FePt3 (P4/mmm): determination of the biaxial strain in the (001) plane that yields a target density

The target is a density of 17.904 g/cm³ for FePt3 (P4/mmm), with an accepted deviation of 0.007 g/cm³. The required biaxial strain in the (001) plane is found from a series of CHGNet 0.3.0 calculations in the chgnet package. Only the settings 0, +0.75, +1.5 and +2.25 % are available for runs.

Starting at 0 %, the first result is 18.048 g/cm³.

So far the result is too high. It is known that stretching a crystal usually lowers its density. The search is therefore moved to +1.5 %, and 17.940 g/cm³ is obtained.

A linear estimate places the target at about +2.00 %. Since +2.25 % is the nearest setting available, the next run is made there, with a result of 17.904 g/cm³.

This is within the tolerance around the target of 17.904 g/cm³, and the search is ended after three runs.